At which pressure does the volume per atom of GeO2 (rutile) come to 9.054 Å³, within 0.020 Å³? This is determined with PBEsol+D3(BJ) in GPAW 26.7.0. Calculations are available for 0, 3, 6, 9 and 12 GPa only.

The first calculation, at 6 GPa, results in 9.162 Å³.

The result is too high, and pressure lowers the volume per atom. The next setting is therefore 9 GPa, for which 9.067 Å³ is obtained. This result lies within the tolerance, so no further runs are made.